Target volume per atom of Ta2O5 (C2/c): search over the share of Ta replaced by V

The share of Ta replaced by V is varied until the volume per atom of Ta2O5 (C2/c) lies within 0.09 Å³ of 11.93 Å³. The volume per atom is obtained with PBEsol in the unnamed plane-wave code. Only the settings 0, 25, 50, 75 and 100 % are available for calculation.

Starting at 100 %, the result is 10.12 Å³. A value that is too low at the end of the range leaves only one direction open. This was the case for the first run. The next run used 50 %. The calculation gave 11.02 Å³.

The target has not yet been reached in this direction. The next run is at 25 % and gives 11.52 Å³. A straight line through the last two runs reaches the target at about 4 %. The nearest available setting is 0 %, which gives 11.97 Å³. At 0 %, the result of 11.97 Å³ meets the target. This required four runs.